### Search for the biaxial strain in the (0001) plane that gives Bi2Sb4Te9 (P-3m1) a target density

Target: a density of 7.113 g/cm³ for Bi2Sb4Te9 (P-3m1), within 0.020 g/cm³, reached by adjusting the biaxial strain in the (0001) plane. Each run is a PET-MAD-S 1.6+D3(BJ) calculation in UPET 0.3.1. No settings other than -4.5, -3, -1.5 and 0 % are available for runs.

At 0 %, the first result is 6.769 g/cm³. So far the result is too low. It is known that stretching a crystal usually lowers its density. The next setting was therefore -1.5 %, which gave 6.878 g/cm³.

A straight line through the two latest results meets the target at about -4.7 %. The setting -4.5 % is taken as nearest and gives 7.123 g/cm³. This is close enough to the target. The search was completed in three runs.